## Matching a target volume per atom within a set of crystals that contain scandium

Here the aim was a volume per atom of 10.35 Å³, within 0.30 Å³, among 11 crystals that contain scandium. Each candidate was calculated in turn at the r2SCAN level in VASP.

Known values of the mean atomic mass for all candidates are given in the following table.

```
candidate     structure  mean atomic mass (u)
ScTaN2O            Cmmm                    54
YSc4Al4GaN10         C2                    29
LuScOs4          P6_3mc                   163
ScBN2              C2/m                    21
ScGaN2             C2/m                    36
Sc5BN6              R32                    27
Sc2Sn2O7          Fd-3m                    40
ScBiO3              R3m                    60
ScGeBiTe4          Cccm                   120
La2ScAlO6         Fm-3m                    45
Sc3AlInN5            Cm                    35
```

The choice of the next candidate was based on earlier results for crystals that contain scandium, in which a higher mean atomic mass mostly accompanies a larger volume per atom.

1. With ScBiO3 as the first candidate, the volume per atom is 14.76 Å³.
2. With the value above the target, we turned to YSc4Al4GaN10, whose mean atomic mass is lower at 29 u, giving 10.35 Å³.

The search among crystals stopped here, with the sought crystal identified after two runs.